Finding the biaxial strain in the (0001) plane at which GaInTe2 (P-6m2) reaches a target density

We look for the biaxial strain in the (0001) plane that brings the density of GaInTe2 (P-6m2) to 5.729 g/cm³ (tolerance 0.010 g/cm³), calculating with PBEsol+D3 in SIESTA 5.4.2. Keep in mind that runs are restricted to -0.8, 0, +0.8 and +1.6 %.

The first run, at 0 %, gives 5.701 g/cm³.

We are too low at the moment. Since stretching a crystal usually lowers its density, -0.8 % is the sensible next step. It comes out at 5.763 g/cm³.

No available setting hits 5.729 g/cm³. It lies between the results of the neighbouring settings -0.8 % and 0 %, and both miss the tolerance. Closest is 0 % at 5.701 g/cm³. By linear interpolation, the target would be reached at about -0.36 %.